Among 8 crystals of space group Ama2, we look for one with a band gap of 2.78 eV, within 0.05 eV. The band gap is calculated with PBE0 in VASP 6.6.1 for one candidate after another. The crystal structures used here had been relaxed beforehand with r2SCAN.

Each candidate's mean atomic mass is already available. The table below collects these values.

```
candidate   mean atomic mass (u)
GaInCdS4                   60.74
MgAg2SnS4                  60.87
ZnAg2SnS4                  66.01
Ag2HgSnS4                  82.91
CdAg2SnS4                  71.89
Cu2HgSiTe4                108.27
Ga2CdS4                    54.30
In2CdS4                    67.18
```

Among crystals of space group Ama2, a higher mean atomic mass has mostly gone together with a smaller band gap in earlier results, and this guides our choice.

1. We begin with ZnAg2SnS4, for which the calculation gives 1.83 eV.
2. The value lies below the target. Moving to a lower mean atomic mass, we calculate Ga2CdS4, whose mean atomic mass is 54.30 u, and get 2.79 eV.

This is the crystal we were looking for, and the search ends here after two runs.